Setting biaxial strain in the (001) plane to obtain a target in-plane stress for ZnO (rock salt)

This search looked for the biaxial strain in the (001) plane that brought the in-plane stress of ZnO (rock salt) to -2.6 GPa, with a tolerance of 0.2 GPa, using PBEsol in VASP. The set of settings at which runs could be made was restricted to -1, -0.5, +0.5 and +1 %.

A first calculation was made at +1 %. The result was 2.1 GPa. Because more stretching needs more tensile stress, a result that was too high indicated which side to search next. The workflow ran +0.5 % and obtained 1.1 GPa. A linear estimate from the last two runs put the target at about -1.35 %, so the next run was made at the nearest available setting, -1 %. It gave -2.5 GPa. This value was accepted as within the tolerance, which ended the search.